# Finding the shear strain between [001] and [110] that gives MgS (rock salt) the wanted minimum direct gap

To find at which shear strain between [001] and [110] the minimum direct gap of MgS (rock salt) comes to 4.69 eV, within 0.01 eV, we ran calculations with G0W0@PBE in VASP. The crystal structures had been relaxed with PBE before these calculations were run. Calculations can be run only at the following settings: 0, +1.8, +3.6 and +5.4 %.

We start at 0 %, which gives 4.98 eV.
The starting setting sat at the edge of what is available, and the value it produced is too high. That leaves only settings on one side. Running +3.6 % next gives 4.80 eV.
From the last two runs, a linear estimate places the target near +5.8 %. The run at +5.4 %, the nearest available setting, gives 4.69 eV.
That is within the accepted range of the target, so the search finishes here.